Which share of F replaced by Br gives NaF (rock salt) a longitudinal speed of sound of 4.62 km/s? The tolerance is 0.10 km/s. Runs with vdW-DF-cx in SIESTA 5.4.2 settle this. Each run must use one of the settings 0, 25, 50, 75 and 100 %.

Starting at 100 % gives a value of 3.41 km/s. The opening run used the extreme setting at one end. Its value lay below the target. The remaining candidates all lie on one side of it. Of these, 75 % comes next. It yields 3.78 km/s. By a linear estimate, the target lies near 18 %. The next run uses 25 %, which is nearest. It gives 4.56 km/s. The result matches the target of 4.62 km/s within the tolerance. The search stops after three runs.